**The biaxial strain in the (0001) plane at which Ca3LiMgB3N6 (R-3m) attains a prescribed minimum direct gap**

This section seeks the biaxial strain in the (0001) plane for which Ca3LiMgB3N6 (R-3m) attains a minimum direct gap of 3.144 eV, allowing a deviation of 0.010 eV. The minimum direct gap is calculated with r2SCAN+D3(BJ)-ATM using the unnamed code. The crystal structures used in these calculations had previously been relaxed with r2SCAN. Runs were possible at 0, +1.2, +2.4 and +3.6 % only, and the discussion below is confined to these settings.

A first run is made at 0 %, yielding 3.215 eV.

An extreme setting was chosen for the first run, and the result exceeds the target. Consequently the search is confined to one side of the range. The next run, at +1.2 %, returns 3.148 eV.

The deviation from the target is within the tolerance. The search is accordingly complete after two runs.